This section seeks the share of N replaced by O for which Si3N4 (P6_3/m) attains a maximum gap near the Fermi level of 4.07 eV, allowing a deviation of 0.02 eV. The maximum gap near the Fermi level is calculated with PBEsol using VASP 6.6.1. Runs were possible at 0, 3.12, 6.25 and 12.5 % only, and the discussion below is confined to these settings.

The first calculation, at 12.5 %, gives 3.72 eV.

With the initial run placed at the end of the range and its result lying below the target, every remaining candidate setting lies on a single side. Of these, 3.12 % is taken next, and it gives 4.07 eV. The deviation from the target is within the tolerance. The search is accordingly complete after two runs.